# Selecting among crystals of three elements by minimum direct gap

Using r2SCAN in the unnamed code, we calculate the minimum direct gap of 10 crystals of three elements one by one until a value of 2.6 eV, within 0.1 eV, is found.

Earlier calculations give the mean nearest-neighbour distance for every candidate, as listed in the following table.

```
candidate        mean nearest-neighbour distance (Å)
CdHg2S3 (Imm2)                                2.5512
PbZrO3 (R3m)                                  2.1083
ScAsO4 (I-4)                                  1.7227
Cs6Cl4O (R-3c)                                3.0974
LaYO3 (P-6m2)                                 2.3381
Al2AsP (Cm)                                   2.3944
Ga3InAs4 (Amm2)                               2.4762
GeSnO4 (P-6m2)                                1.7656
Sr3MgO4 (Pm-3m)                               2.5028
In7As5P2 (R3m)                                2.6061
```

Earlier results for crystals of three elements show that those with a larger mean nearest-neighbour distance mostly have a smaller minimum direct gap. This guides the choice of candidates. We start with Al2AsP, which gives 2.1 eV. This is below the target, so a crystal with a smaller mean nearest-neighbour distance is next: LaYO3, with 2.3381 Å. It gives 2.6 eV. With a result matching 2.6 eV, this crystal is the one sought, identified after two runs.